The question addressed here is at which strain along [111] under uniaxial stress the phonon-limited electron mobility at 300 K of KMgH3 (cubic perovskite) equals 967.4 cm²/(V s) to within 4.0 cm²/(V s). Calculations with PBEsol in Quantum ESPRESSO 7.5 are used to answer it. The mobility also draws on other calculations: HSE06 bands from VASP, and GGA electron–phonon couplings from Quantum ESPRESSO. The available runs are restricted to the settings -2.25, -1.5, -0.75 and 0 %.

Starting at −1.5 %, the calculation returns 956.1 cm²/(V s). This is below the target, and a single run does not show in which direction to move. A second run is therefore made at 0 %. It gives 885.4 cm²/(V s). The last change went in the wrong direction. The next run is therefore placed on the other side, at −2.25 %, and gives 975.3 cm²/(V s). No available setting reproduces the target of 967.4 cm²/(V s) within the tolerance. It lies between the results for the neighbouring settings −2.25 % and −1.5 %, of which −2.25 % is closer, with 975.3 cm²/(V s). Linear interpolation between the two gives about −1.94 %.